The question is at which pressure the lattice parameter a of Au5HCl4 (I4/mmm) reaches 10.14 Å, within 0.05 Å. Calculations with r2SCAN+D3(BJ) in the unnamed code answer it. No runs can be made at settings other than 0, 1.5, 3 and 4.5 GPa.

A first run at 4.5 GPa gives 9.94 Å. Status: the value is too low. Known relation: pressure usually shortens the lattice parameters. Next setting: 3 GPa. Result: 10.16 Å. The target of 10.14 Å is met within the tolerance. The search stops here.